In this example we search 11 crystals of space group C2/m for a longitudinal speed of sound of 3.54 km/s, allowing 0.20 km/s, and we calculate the longitudinal speed of sound of one candidate at a time with PET-MAD-S 1.6 in UPET 0.3.1. Earlier calculations provide the mean nearest-neighbour distance for each of the candidates, and we collect these values in the table that follows.

| candidate | mean nearest-neighbour distance (Å) |
|---|---|
| YSc5N6 | 2.2143 |
| K2BiSbTe4 | 3.2321 |
| Cd3Os4Si3 | 2.5182 |
| TiNbN2 | 2.1281 |
| Sn6Te3Se2S | 3.0371 |
| Cu3SbTe4 | 2.6888 |
| Zr2TiSnS8 | 2.5046 |
| Cd2Sb2O7 | 1.9544 |
| HfTiPt2S8 | 2.4274 |
| Zr5C2N3 | 2.3048 |
| HfNb3N4 | 2.2407 |

Our choice is guided by earlier results for crystals of space group C2/m, in which a larger mean nearest-neighbour distance mostly went along with a lower longitudinal speed of sound. Our first choice is YSc5N6, for which we obtain 9.15 km/s. As the last result is too high, we pick K2BiSbTe4, whose mean nearest-neighbour distance of 3.2321 Å is larger, and find 2.89 km/s. A straight line through the last two results puts the target at a mean nearest-neighbour distance of about 3.1264 Å. Of the crystals left, Sn6Te3Se2S comes nearest, with 3.0371 Å, and it gives 3.49 km/s. The search ends with Sn6Te3Se2S, whose value of 3.49 km/s meets the target after three runs.